Among 13 yttrium vacancies, we seek one whose defect formation energy is 12.657 eV, to within 0.500 eV. Each candidate is calculated in turn with PET-OMat-S, using UPET 0.3.1.

For each candidate, the outward shift of the neighbours has already been calculated. The table gives these values.

```
candidate  crystal structure                                              defect  mean outward shift of neighbours (Å)
Y2Zr2O7                Fd-3m                         Y vacancy, cell of 43 atoms                                 0.223
YScGaInN4               P2/m                         Y vacancy, cell of 31 atoms                                 0.108
EuY2Se4                I-42d                         Y vacancy, cell of 27 atoms                                 0.142
YGa5Co                P4/mmm                         Y vacancy, cell of 27 atoms                                -0.135
Y4Sn3                  I-43d                         Y vacancy, cell of 27 atoms                                -0.057
Y2Sc3InN6                 Cm           Y vacancy (site 1 of 2), cell of 23 atoms                                 0.131
YMg                    P-6m2  Y vacancy (next to 3 Mg and 9 Y), cell of 23 atoms                                -0.017
YScO3                    R3c                         Y vacancy, cell of 29 atoms                                 0.299
Y2Sc3N5                 R-3m                         Y vacancy, cell of 29 atoms                                 0.173
YAl2             cubic Laves                         Y vacancy, cell of 23 atoms                                -0.010
CeY2H9                 P-3m1                         Y vacancy, cell of 35 atoms                                 0.151
YAl2N3                 P-3m1                         Y vacancy, cell of 23 atoms                                 0.078
YSc2AlN4                  P2           Y vacancy (site 1 of 2), cell of 31 atoms                                 0.095
```

Among yttrium vacancies, a larger outward shift of the neighbours has mostly gone together with a higher defect formation energy in earlier results. We use this tendency to choose among the candidates.

1. Starting with the Y vacancy in YAl2, we obtain 0.812 eV.
2. Too low a value calls for a larger outward shift of the neighbours. The next candidate is the Y vacancy in YScO3, at 0.299 Å, and it yields 12.734 eV.

The value is within the tolerance of the target, and this crystal is the one sought.